This section searches 11 crystals that contain aluminium for one whose minimum direct gap is 2.824 eV, within 0.090 eV. Each candidate is calculated in turn with LDA in CP2K.

Earlier calculations provide the volume per atom for every candidate, as listed in the table.

| candidate | structure | volume per atom (Å³) |
|---|---|---|
| Al4SbAs2P | P-42m | 23.1 |
| Al3AsP2 | Cm | 20.7 |
| Al3InN4 | P-43m | 11.3 |
| Al3Ga2BN6 | P3m1 | 9.8 |
| Al4P3N | P-43m | 17.0 |
| Al7SbAs6 | I-4m2 | 23.1 |
| Al6PN5 | P-6m2 | 16.3 |
| Al3In2BN6 | Cm | 10.9 |
| InAlN2 | Pca2_1 | 12.4 |
| Al2BP3 | P3m1 | 17.1 |
| AlBPN | R3m | 11.2 |

Since earlier results for crystals that contain aluminium show that those with a larger volume per atom mostly have a smaller minimum direct gap, the volume per atom of each candidate offered a guide to where its minimum direct gap would lie. Starting with Al3AsP2, the calculation gives 1.900 eV. With the value too low, a candidate with a smaller volume per atom follows. Al6PN5, whose volume per atom is 16.3 Å³, gives 1.625 eV. Contrary to the rule of thumb, Al6PN5 lies further from the target, which shows that the volume per atom alone does not decide the result. The search goes on. With the value too low, a candidate with a smaller volume per atom follows. Al3Ga2BN6, whose volume per atom is 9.8 Å³, gives 3.246 eV. The last two results, joined by a straight line, point to a volume per atom of about 11.5 Å³. Running Al3InN4 (11.3 Å³), the nearest remaining, gives 2.821 eV. The crystal therefore meets the condition, and no further candidates need to be checked.